### Finding the strain along [001] under uniaxial stress that gives ZrTiPb2O6 (I4mm) a chosen electronic permittivity

In this search, the setting that changes is the strain along [001] under uniaxial stress, and the goal is an electronic permittivity of 6.70 for ZrTiPb2O6 (I4mm), within 0.01. All runs use PBEsol in VASP 6.6.1. Only the following settings can be computed: 0, +0.8, +1.6 and +2.4 %.

A first calculation at 0 % yields 6.87. The first run already used a setting at one end of the available range, and its result came out too high. That leaves only settings on one side to try, so the next run uses +0.8 %. It gives 6.82. The last two points, joined by a straight line, suggest about +2.72 %. So the next run is at +2.4 %, the nearest setting, with a result of 6.70. The target of 6.70 has now been reached closely enough, and the search finishes after three runs.